Tuning the density of Zn3Cd2Te4Se (R3m) by pressure

This study addressed the pressure required for a density of 5.88 g/cm³ in Zn3Cd2Te4Se (R3m), within 0.01 g/cm³. The density was calculated with PBEsol using VASP 6.6.1. Only the settings 0, 0.5, 1, 1.5 and 2 GPa were available for the calculations.

A first calculation was performed at 0 GPa and yielded 5.74 g/cm³. The next step followed from the fact that pressure raises the density. Given that the value so far was too low, 0.5 GPa was evaluated and produced 5.80 g/cm³. A linear estimate from the last two runs placed the target near 1.17 GPa. The run at 1 GPa, the closest available setting, yielded 5.86 g/cm³.

The last step went in the right direction but not far enough, so the next run was made further on, at 2 GPa. It gave 5.96 g/cm³. Because the target lay between the results at 1 GPa and 2 GPa, the search continued at 1.5 GPa, which gave 5.91 g/cm³. Although the target of 5.88 g/cm³ lay between the results for the neighbouring settings 1 GPa and 1.5 GPa, neither was within the tolerance, and the search therefore found no suitable setting. The best result was 5.86 g/cm³, for 1 GPa. Interpolating linearly between the two gave an estimate of about 1.20 GPa.